Finding the biaxial strain in the (001) plane for a target in-plane stress in AlPbH2O2F3 (P-1)

This search concerns AlPbH2O2F3 (P-1) and its in-plane stress. The target is −2.5 GPa, with a tolerance of 0.2 GPa. The setting to vary is the biaxial strain in the (001) plane, and the runs use PBE in Quantum ESPRESSO. Runs can be carried out at -2.4, -1.2, +1.2 and +2.4 % and at no other settings.

We begin with a run at −1.2 %. This gives −1.2 GPa.

The last value was too high. It is known that more stretching needs more tensile stress. We therefore try −2.4 %. With this setting the result is −2.6 GPa.

This is within the tolerance of the target. The search stops here.